## Tuning the band gap of ZrSnSe2S2 (C2) by strain along [010] under uniaxial stress

Problem: for ZrSnSe2S2 (C2), which strain along [010] under uniaxial stress brings the band gap to 1.00 eV within 0.01 eV? Each trial is an optB88-vdW calculation in SIESTA 5.4.2. A separate method, PBE, was used to relax the structures first. Only the settings -3, -1.5, 0, +1.5 and +3 % can be used for runs.

Run 1, at 0 %, gives 0.95 eV. One run below the target fixes no direction, so a second is made at −1.5 %, giving 0.97 eV.

By a straight line through the last two runs, the target lies at about −3.8 %. Running −3 %, the closest available, yields 1.00 eV. The result meets the target 1.00 eV within the tolerance, so no further run is needed.